Here we search 15 crystals of three elements for a minimum direct gap of 8.69 eV, allowing 0.20 eV either way. Every calculation is an r2SCANh run in VASP, made for one candidate before moving on. The crystal structures had been relaxed beforehand with PBEsol. The table lists the candidates together with their mean atomic masses, which are already known.

```
candidate         mean atomic mass (u)
Si2GeO6 (C222)                    25.0
PbTiO3 (P4mm)                     60.6
TaNbO5 (Pmc2_1)                   50.6
ZrTeO4 (Cmmm)                     47.1
SrHgO2 (R-3m)                     80.1
ZrSnO3 (P4mm)                     51.6
BaTeO3 (P2_1/m)                   62.6
NaHF2 (R-3m)                      15.5
LiAlTe2 (R3m)                     72.3
ZrGeO4 (Pc)                       38.0
Cs2TeCl6 (Fm-3m)                  67.3
LiVF3 (R-3)                       23.0
RbLiS (P6_3/mmc)                  41.5
TaSbO5 (Pmc2_1)                   54.7
Sr2TiO4 (I4/mmm)                  41.0
```

Among crystals of three elements, a higher mean atomic mass has mostly gone with a smaller minimum direct gap in earlier results, and this guides which candidate to try.

The first candidate is Sr2TiO4, whose minimum direct gap comes out at 3.39 eV.

Since the value is too low, we choose NaHF2, with a lower mean atomic mass of 15.5 u, and obtain 8.80 eV.

So this is the crystal we were seeking, and no further candidates need be examined.